Which of 14 crystals of two elements has a band gap of 1.78 eV, within 0.30 eV? The band gap is calculated with PBEsol0 in VASP for one candidate at a time. Before these calculations, all structures were relaxed with r2SCAN. The mean atomic mass of each candidate is already known and is listed below.

```
candidate          mean atomic mass (u)
NaF (rock salt)                   20.99
MgTe (rock salt)                  75.95
CdH2 (fluorite)                   38.14
NaBr (rock salt)                  51.45
CrO (P4_2/mmc)                    34.00
ZrO2 (P4_2/nmc)                   41.07
NaCl (rock salt)                  29.22
SiO2 (P3_221)                     20.03
SiO2 (rutile)                     20.03
NaI (rock salt)                   74.95
PbSe2 (Pbcn)                     121.71
ZnS (wurtzite)                    48.72
ZnS (R3m)                         48.72
InN (zinc blende)                 64.41
```

Among crystals of two elements, a higher mean atomic mass mostly goes with a smaller value of band gap, according to earlier results. The search makes use of this.

The calculation for SiO2 (rutile), taken first, yields 8.38 eV.

To bring the value down, the next candidate is MgTe, with a higher mean atomic mass of 75.95 u. Its result is 1.65 eV.

This crystal matches the target 1.78 eV, so the search stops here after two runs.